The question here is at which biaxial strain in the (110) plane the in-plane stress of BP (zinc blende) reaches -12.0 GPa, within 1.0 GPa. I answered it with LDA calculations in GPAW 26.7.0. I should say that runs are possible at -2.4, -1.2, +1.2 and +2.4 % and at nothing in between.

Starting at +2.4 %, the result was 10.1 GPa. Up to now the value is too high. It is known that more stretching needs more tensile stress. Following that, the search moves on to +1.2 %, where the result is 5.3 GPa. The linear estimate from the two latest runs is about -3.1 %. At -2.4 %, the nearest setting available, the result was -11.8 GPa. This result is close enough to -12.0 GPa, so no further runs are needed. The search took three runs in total.